I wanted to find the biaxial strain in the (0001) plane at which Si3Ge2Sn (P3m1) has a minimum direct gap of 0.50 eV, give or take 0.01 eV, and used G0W0@PBE in ABINIT 10.8.3 to get there. For the structures I used r2SCAN relaxations done in advance, with a different method from the one used here. The only settings I can do runs at are -0.5, 0, +0.5 and +1 %.

I started at 0 % and got 0.63 eV. The value is above the target, and with a single point I can't tell the direction, so I tried +1 % next, which gives 0.51 eV. That meets the target within the tolerance, after two runs.